Volume per atom of Ta2InBiSe8 (P2) as a function of pressure

The runs below seek the pressure at which Ta2InBiSe8 (P2) has a volume per atom of 23.542 Å³, within 0.060 Å³. All of them were carried out with PBE+D3(BJ) in VASP. The settings available for runs are 0, 0.5, 1, 1.5 and 2 GPa, and each run uses exactly one of them.

At 0 GPa, the starting point, the calculation yields 24.760 Å³. The value so far was too high, and since pressure lowers the volume per atom, the search moved to 0.5 GPa, which gave 24.408 Å³. A linear estimate from the last two runs places the target near 1.73 GPa, so the next run is made at the nearest available setting, 1.5 GPa. It yields 23.828 Å³. According to a linear estimate based on the last two runs, the target is reached at about 1.99 GPa. The nearest available setting is 2 GPa, where the result is 23.577 Å³. The target is reached at 2 GPa, with 23.577 Å³. This took four runs in all.